### Matching a target substitution energy within a set of point defects in crystals that contain gallium

Which of 10 point defects in crystals that contain gallium has a substitution energy of 0.403 eV, within 0.080 eV? To answer this, we run PBEsol calculations in VASP, one candidate at a time. Earlier calculations supply the change in volume per atom for all candidates, and I list them here.

```
candidate   crystal structure                      defect  change in volume (%)
AlGaIn2O6               P-6m2  Pb-doped, cell of 30 atoms                 2.074
AlGa3PN3                 P3m1  Hg-doped, cell of 32 atoms                 1.721
Al5GaAs6                 Pmm2  Sb-doped, cell of 24 atoms                 2.053
GaAl3N4                 Pm-3m  Se-doped, cell of 32 atoms                 7.971
GaAgO2                   R-3m   S-doped, cell of 28 atoms                 4.072
GaInAsN                  P3m1  Cd-doped, cell of 36 atoms                -0.227
GaAlAs2                  P3m1  Hg-doped, cell of 36 atoms                 0.959
AlGaSbAs                 Pmm2  Ge-doped, cell of 32 atoms                 0.726
Al2GaInSb4               Amm2  Sn-doped, cell of 32 atoms                 1.929
Al4Ga2AsP5                 Cm  Pb-doped, cell of 36 atoms                 2.115
```

The choice follows a trend from earlier results. In point defects in crystals that contain gallium, the substitution energy is mostly higher when the change in volume per atom is larger. Our first calculation treats Se-doped GaAl3N4 and gives a substitution energy of 7.054 eV. With the result above the target, we turn to a smaller change in volume per atom. The candidate Cd-doped GaInAsN has a change in volume per atom of -0.227 % and gives 0.453 eV. That is close enough to 0.403 eV, and the search ends with this crystal.